**Which of the films that contain oxygen has the required electron affinity?**

Which of 13 films that contain oxygen has an electron affinity of 2.181 eV, to within 0.200 eV? The electron affinity is calculated with PBEsol in VASP 6.6.1, one candidate at a time. The table below gives the band gap of each candidate, taken from earlier calculations.

```
candidate        crystal structure    film  band gap (eV)
ScAuO2(10-10)             P6_3/mmc   8.4 Å          1.909
Bi2O3(001)                    Pccn  11.2 Å          1.688
Zn2SO(010)                      Cm  15.6 Å          1.732
LiBO2(010)                  P2_1/c   8.7 Å          5.264
K2HBrO(100)                 P2_1/m   6.3 Å          3.329
Li3Al2GaO6(100)               C2/m  13.0 Å          2.455
GeO2(001)                     Pbcn   9.6 Å          2.325
Ta2ZnO6(001)                    C2  17.5 Å          3.882
CaMnO3(100)                   Pnma   7.9 Å          0.225
PbCO3(010)                    Pnma   5.2 Å          3.807
Gd2SeO2(11-20)               P-3m1   3.9 Å          2.000
In2O3(110)                    C2/m  12.7 Å          0.937
MgZn3O4(11-20)                P3m1   6.5 Å          1.771
```

Earlier results for films that contain oxygen show that those with a larger band gap mostly have a smaller electron affinity. We use this to guide the choice.

The first candidate is PbCO3(010), whose electron affinity comes out at 2.855 eV. The result is above the target. The next candidate should have a larger band gap, and Ta2ZnO6(001), at 3.882 eV, gives 2.171 eV. This is the crystal that meets the target of 2.181 eV, and we stop after two runs.